To find the biaxial strain in the (0001) plane at which the in-plane stress of Sc2GaInSe6 (R3) comes to -2.103 GPa, give or take 0.200 GPa, I did a series of PBEsol runs in GPAW. Runs are possible at -2, -1, +1 and +2 % and at no other settings.

First run: +1 %, result 1.065 GPa. The result so far is too high. Since more stretching needs more tensile stress, I moved to -2 %, which gives -2.220 GPa.

That is within the tolerance, so the search ends here. An interpolation between the runs puts exactly -2.103 GPa at about -1.89 %.